Finding the pressure that gives HfPbSO2 (P4/mmm) a target density

Goal: a density of 8.62 g/cm³ for HfPbSO2 (P4/mmm), within 0.04 g/cm³, by varying the pressure. All runs use optB86b-vdW in VASP. Calculations can be run at 0, 3, 6 and 12 GPa and at no other settings.

A first run at 6 GPa yields 9.03 g/cm³. So far the value is too high. Given that pressure raises the density, 0 GPa is run next and produces 8.64 g/cm³. That is close enough to 8.62 g/cm³, and no further runs are made.